### Search among crystals of three elements by formation energy

Among 10 crystals of three elements, a crystal with a formation energy of -1.50 eV/atom within 0.05 eV/atom is sought. The formation energy is calculated for one candidate at a time, with BLYP+D3 in SIESTA.

The mean atomic mass is already known for each candidate and is listed below.

```
candidate         mean atomic mass (u)
Al3Sb2As (P3m1)                  66.56
MgHg5S6 (P3m1)                  101.63
ZnCdCl4 (C2/m)                   53.27
MgZnSe2 (Pmc2_1)                 61.91
Si2GeO6 (C2)                     24.98
Al2InSb3 (P3m1)                  89.01
CdHgCl4 (C2/m)                   75.80
Mg3ZnS4 (Cmmm)                   33.32
Al2InBi3 (P3m1)                 132.62
MgCd5S6 (P3m1)                   64.89
```

For crystals of three elements, earlier results indicate that the formation energy is mostly higher where the mean atomic mass is higher. Candidates are chosen accordingly. The first candidate is MgHg5S6, with a calculated formation energy of -0.60 eV/atom. As the last value lies above the target, MgZnSe2, with a lower mean atomic mass of 61.91 u, follows. It yields -1.14 eV/atom. A linear estimate from the last two results places the target at a mean atomic mass near 35.43 u. The closest remaining candidate is Mg3ZnS4, at 33.32 u, which yields -1.53 eV/atom. This crystal is therefore the one sought, and the search ends after three runs.